The aim was to find, among 10 crystals that contain gold, a crystal whose elastic constant C44 is 36.48 GPa to within 1.00 GPa. Each candidate was calculated separately using MACE-MPA-0+D3(BJ) in MACE. The formation energy of each candidate is known from earlier calculations and is listed below.

| candidate | structure | formation energy (eV/atom) |
|---|---|---|
| AlGaAu2O4 | R-3m | -1.676 |
| LiAuO | I4/mmm | -1.080 |
| CsLaAu4O8 | I-4 | -1.085 |
| NbAu3Te3Se | R3m | -0.194 |
| NbAu3Se4 | P-43m | -0.243 |
| NaLaAu4O8 | I-4 | -1.123 |
| Rb3AuO2 | R-3c | -1.098 |
| ZrCdAu6S6 | R3 | -0.258 |
| KLaAu4O8 | I-4 | -1.133 |
| Li7Au2N3 | R-3m | -0.418 |

Among crystals that contain gold, a higher formation energy has generally gone together with a lower elastic constant C44 in earlier results. The selection here is guided accordingly.

For the first candidate, NbAu3Se4, the elastic constant C44 comes out as 7.44 GPa. Since the result is below the target, I chose a crystal with a lower formation energy, namely AlGaAu2O4 (-1.676 eV/atom), which gave 36.13 GPa. With this result, the crystal sought has been found, after two runs.